Finding the strain along [010] under uniaxial stress that gives Co5NiRu (Cm) the wanted density

This search concerns Co5NiRu (Cm). We want the strain along [010] under uniaxial stress at which its density is 9.60 g/cm³, within 0.01 g/cm³. All runs use PET-OMat-S in UPET. Only the settings -2.4, -1.2, 0, +1.2 and +2.4 % can be used for the runs.

First we calculate at 0 %. This gives 9.53 g/cm³.

With −2.4 % we get 9.64 g/cm³. We chose this setting because the last value was too low and stretching a crystal usually lowers its density.

A straight line through the last two runs reaches the target at about −1.5 %. The nearest available setting is −1.2 %. It gives 9.58 g/cm³.

The closest result is 9.58 g/cm³, from −1.2 %. It is still outside the tolerance. The target 9.60 g/cm³ lies between the results for the neighbours −2.4 % and −1.2 %. A straight line between these results crosses the target at about −1.6 %.